The question addressed by these rev-vdW-DF2 calculations in VASP 6.6.1 is at which share of Br replaced by Se the gap between filled and empty levels of BeBr2 (Ibam) equals 0.718 eV, within a tolerance of 0.060 eV. Only the settings 0, 5, 12.5 and 25 % were available for the runs.

The first run, at 5 %, gives 0.839 eV.

The value is above the target. Since one run alone does not indicate the direction, a second calculation follows at 0 %, yielding 5.124 eV.

The last step took the value further from the target, so 25 %, on the other side, is tried next, with a result of 0.244 eV.

The runs at 5 % and 25 % lie on either side of the target, so 12.5 % is calculated next. This gives 0.690 eV.

The value is close enough to the target, and the search ends after four runs.